We look for a crystal with a maximum zone-centre phonon frequency without LO shift of 268.17 cm⁻¹, allowing 10.00 cm⁻¹, among 13 crystals that contain molybdenum. One candidate at a time is calculated with MACE-MPA-0 in MACE. Previous calculations provide the mean nearest-neighbour distance of each candidate. They are listed in the table below.

| candidate | structure | mean nearest-neighbour distance (Å) |
|---|---|---|
| W3Mo4 | C2/m | 2.7362 |
| Ti2MoN3 | Immm | 2.1054 |
| Zr2V3W4Mo | Cmm2 | 2.6484 |
| Sr3ZrMoO7 | I4mm | 2.1879 |
| Ta2Co9Mo | R3m | 2.4942 |
| Al2CoMo | P4/mmm | 2.5202 |
| Sc2MoN2O2 | P-6m2 | 2.1212 |
| InMo4Se8 | F-43m | 2.5175 |
| TiNb2Co7Mo3 | R3m | 2.4870 |
| Ta5MoC6 | Cmmm | 2.2102 |
| VMoN2 | P-6m2 | 2.1239 |
| NbCrMo2N4 | P-3m1 | 2.1463 |
| TaMoSi2Ge2 | Amm2 | 2.6654 |

Earlier data on crystals that contain molybdenum show a tendency that helps here. Those with a larger mean nearest-neighbour distance mostly have a lower maximum zone-centre phonon frequency without LO shift, and the next candidate is chosen accordingly.

The first candidate is Ti2MoN3, with a maximum zone-centre phonon frequency without LO shift of 487.66 cm⁻¹. Since the result lies above the target, we turn to a crystal with a larger mean nearest-neighbour distance. This is TiNb2Co7Mo3, at 2.4870 Å, and it gives 276.62 cm⁻¹. With this result the search is complete, and this is the crystal that was looked for.